# Search over pressure for the target density of Ni3Cu3Sn2 (Pm)

This search looks for the pressure at which the density of Ni3Cu3Sn2 (Pm) comes to 9.916 g/cm³, within 0.030 g/cm³, using PBEsol in VASP. We can run calculations only at 0, 2.5, 5 and 10 GPa.

A first run at 10 GPa returns 10.164 g/cm³. Because pressure raises the density, a result that is too high points to 2.5 GPa as the next setting. That run gives 9.768 g/cm³. The last two runs, joined by a straight line, point to roughly 5.3 GPa. At 5 GPa, the nearest available setting, the result is 9.907 g/cm³. With the result inside the tolerance around the target of 9.916 g/cm³, the search finishes after three runs.